At which biaxial strain in the (001) plane does the density of Sr2CuO3 (Immm) come to 5.46 g/cm³, within 0.01 g/cm³? PBEsol calculations in SIESTA were used to find out. No runs could be made outside the settings 0, +0.5, +1 and +1.5 %.

A first calculation at +1 % returned 5.51 g/cm³.

It was known that stretching a crystal usually lowers its density. As the current value was too high, the search moved to +1.5 %, which gave 5.47 g/cm³. This was within the tolerance, and the search ended after two runs.